Target: a maximum zone-centre phonon frequency without LO shift of 717 cm⁻¹, within 30 cm⁻¹. Candidates: 10 crystals of space group R3. Each is calculated in turn with PET-MAD-S 1.6+D3(BJ) in UPET 0.3.1. From earlier calculations, the bulk modulus is known for every candidate:

```
candidate   bulk modulus (GPa)
Li2BiSbO6               130.03
Hf3Si3N8                159.22
TiPbCl6                  13.52
Sn3Se4S2                 37.57
BiSbI6                   11.50
SbAsI6                   12.88
Ru4Si3Ge                166.31
Sc3Ga3WO12              164.33
Hg3SeS2                  53.23
InSbI6                   12.95
```

Among crystals of space group R3, a higher bulk modulus has mostly gone with a higher maximum zone-centre phonon frequency without LO shift in earlier results. The choice follows this trend.

First: Hf3Si3N8. Result: 916 cm⁻¹. Above the target. Hg3SeS2 has a lower bulk modulus, 53.23 GPa, and gives 273 cm⁻¹. A linear estimate from the last two results gives a bulk modulus of about 126.42 GPa. The closest remaining candidate is Li2BiSbO6, with 130.03 GPa. It gives 736 cm⁻¹. This is the crystal that was looked for, so the search ends.